Calculations with PBEsol (FLEUR) were used to establish which biaxial strain in the (10-10) plane brings the maximum atomic spin moment of CoRh (WC type) to 1.81 μB, with a tolerance of 0.01 μB. At -2.4, -1.2, 0, +1.2 and +2.4 %, and at no other setting, runs could be performed.

A value of 1.85 μB is obtained in the first run, at 0 %. To see which way to move from a value that is too high, the setting is changed to +1.2 %, where the result is 1.89 μB. Next, -1.2 % is chosen as the available setting nearest to -1.2 %, where a straight line through the last two results meets the target. It gives 1.80 μB. This lies within the tolerance, so the search ends here.

Listed in the following table, in the order in which they were carried out, are all runs described above.

```json
[
  {"strain (%)": 0, "max. spin moment of an atom (μB)": 1.85},
  {"strain (%)": 1.2, "max. spin moment of an atom (μB)": 1.89},
  {"strain (%)": -1.2, "max. spin moment of an atom (μB)": 1.80}
]
```